The question is which of 11 crystals that contain sulfur has a minimum direct gap of 2.307 eV, within 0.080 eV. To answer it, the minimum direct gap is calculated with PBEsol in VASP 6.6.1, one candidate after the other.

Earlier calculations give the formation energy for every candidate, as shown in the table.

<table>
<tr><th>candidate</th><th>structure</th><th>formation energy (eV/atom)</th></tr>
<tr><td>ZnHg2PbS4</td><td>R3m</td><td>-0.32</td></tr>
<tr><td>MgZn3S4</td><td>Cm</td><td>-0.95</td></tr>
<tr><td>Mg3Cd3SeS5</td><td>Pmm2</td><td>-0.96</td></tr>
<tr><td>LiAg3S2</td><td>Ibam</td><td>-0.36</td></tr>
<tr><td>MgZn4S5</td><td>R3m</td><td>-0.92</td></tr>
<tr><td>CsKS</td><td>half-Heusler</td><td>-1.03</td></tr>
<tr><td>Pb3Se2S</td><td>Immm</td><td>-0.54</td></tr>
<tr><td>CaH2CS3Cl</td><td>C2/m</td><td>-0.67</td></tr>
<tr><td>GaTlS2</td><td>I4/mcm</td><td>-0.60</td></tr>
<tr><td>Mg5PbSe3S3</td><td>Cm</td><td>-1.12</td></tr>
<tr><td>Y4S3O3</td><td>P2/m</td><td>-2.68</td></tr>
</table>

Earlier results for crystals that contain sulfur show that those with a higher formation energy mostly have a smaller minimum direct gap. This guides the choice of candidates.

Calculating ZnHg2PbS4 first gives a minimum direct gap of 0.488 eV.

The result lies below the target. The next candidate therefore has a lower formation energy: CsKS, at -1.03 eV/atom, which gives 2.577 eV.

A linear estimate based on the last two results points to a formation energy of about -0.94 eV/atom, and MgZn3S4, the nearest remaining candidate at -0.95 eV/atom, yields 2.292 eV.

This crystal meets the target within the tolerance, which ends the search after three runs.